This section asks which biaxial strain in the (0001) plane gives AlBiO3 (R3m) a density of 8.79 g/cm³, within 0.01 g/cm³. Each run is an LDA calculation in SIESTA. Runs are only possible at the following settings: 0, +0.5, +1 and +1.5 %.

The first run, at 0 %, gives 8.86 g/cm³. So far the value is too high. Since stretching a crystal usually lowers its density, the next run moves to the side that this points to, with +1 %, and gives 8.71 g/cm³. A straight line through the last two runs reaches the target at about +0.47 %. The nearest available setting is +0.5 %, which gives 8.79 g/cm³. This is close enough to the target of 8.79 g/cm³, within the tolerance, and the search ends after three runs.

The following table brings together each of the runs described above, kept in their original order.

```
strain (%)  density (g/cm³)
0                      8.86
1                      8.71
0.5                    8.79
```